This entry determines, by LDA calculations in CP2K, the biaxial strain in the (11-20) plane at which MgZnCdO3 (P3m1) attains an in-plane stress of -5.831 GPa within 0.600 GPa. The available settings are limited to -2, -1, +1 and +2 %. No other settings can be run.

Beginning with +2 %, I get 5.507 GPa. I next try -1 %, because the current value is too high and more stretching needs more tensile stress. The run gives -3.015 GPa. Drawing a straight line through the two latest results, I expect the target at roughly -2.0 %. The nearest setting I can use is -2 %. It gives -6.117 GPa. The result falls inside the tolerance, and I stop the search at this point.